A crystal with a density of 5.32 g/cm³, to within 0.20 g/cm³, is to be found among 12 crystals that contain niobium. Each candidate is calculated in turn with MACE-MPA-0 in MACE 0.3.16.

The following table gives the known mean atomic mass of each candidate.

| candidate | structure | mean atomic mass (u) |
|---|---|---|
| NbSiC2 | Cm | 36.25 |
| NbInO4 | Cmmm | 45.29 |
| HfNbO4 | I4_1/amd | 55.90 |
| Sr3NbGaO7 | I4mm | 44.79 |
| NbWGe4 | P4/mmm | 94.54 |
| Nb2RuC | P6_3/mmc | 74.72 |
| BaZrNbPbO6 | P4/nmm | 62.47 |
| Nb4N2O | P-6m2 | 59.38 |
| HfTiNb2O8 | I-42m | 45.01 |
| Sr2NbRuO6 | I4/m | 46.52 |
| CsLaNb2O7 | P4/mmm | 51.78 |
| Ta2NbC3 | Immm | 81.81 |

For crystals that contain niobium, earlier results indicate that the mean atomic mass and the density mostly rise together. Candidates were therefore chosen on this basis. The calculation for the first candidate, HfTiNb2O8, yields 6.81 g/cm³. A crystal with a lower mean atomic mass is required, as the last value is too high. NbSiC2, whose mean atomic mass is 36.25 u, yields 4.96 g/cm³. A straight line through the last two results puts the target at a mean atomic mass of about 37.95 u. Of the remaining candidates, Sr3NbGaO7 comes closest (44.79 u), and it gives 5.21 g/cm³. The target of 5.32 g/cm³ is matched within the tolerance by this crystal, and the search was closed after three runs.